**Search over share of Se replaced by Te for the target bulk modulus of PbSe (rock salt)**

For PbSe (rock salt), we vary the share of Se replaced by Te and calculate the bulk modulus with PBEsol in VASP until it meets 53.8 GPa, within 0.4 GPa. Our setup supports runs at 0, 25, 50, 75 and 100 % only.

Starting at 50 %, the calculation gives 49.3 GPa. To find the direction after a result below the target, we run at 75 % and obtain 47.1 GPa.

The last step went the wrong way, so the next run moves to the other side, to 25 %. It gives 50.9 GPa. Since the last step did not go far enough, the next run lies beyond it, at 0 %, and gives 53.7 GPa. This value falls within the tolerance, and the search concludes.